The question here: at what strain along [100] under uniaxial stress does the band gap of BaNiF4 (Cmc2_1) reach 1.112 eV, within 0.005 eV? We answer it with vdW-DF calculations in SIESTA 5.4.2. The structures used here had already been relaxed with PBEsol. Only the settings -1.5, -0.75, 0, +0.75 and +1.5 % can actually be computed here.

At 0 %, the first result is 1.133 eV. Too high so far. A second run at -1.5 %, to learn the direction, gives 1.167 eV. From a linear estimate, the target should lie near +0.93 %. The closest setting available is +0.75 %, giving 1.114 eV. This lands close enough to 1.112 eV, and we stop.